## Search for the pressure that sets the lattice parameter a of MgPbSe2 (I4/mcm)

For MgPbSe2 (I4/mcm), the pressure is sought at which the lattice parameter a equals 7.526 Å to within 0.010 Å. Each run uses PBE in VASP. The available settings are limited to 0, 1, 2 and 4 GPa.

We start at 0 GPa, which gives 7.583 Å. It is known that pressure usually shortens the lattice parameters. With the value so far too high, the search moves to 1 GPa, which yields 7.525 Å. The target value 7.526 Å is reached within the tolerance, which ends the search. Interpolation between the runs places exactly 7.526 Å at about 0.98 GPa.